For MnInPd2 (Heusler), we look for the biaxial strain in the (001) plane at which the magnetocrystalline anisotropy energy comes to 0.069 meV/atom, allowing a deviation of 0.004 meV/atom. Each run uses PBEsol in the unnamed plane-wave code. Calculations are available only at the following settings: 0, +1, +2 and +3 %.

The first run, at +2 %, gives 0.034 meV/atom. This is too low. With one point we cannot tell which way to go, so a second run is made at 0 %. It gives 0.000 meV/atom. Reversing direction to +3 % gives 0.071 meV/atom. Here the result meets the target within the tolerance, and the search is complete after three runs. For exactly 0.069 meV/atom, interpolation between the runs gives about +2.95 %.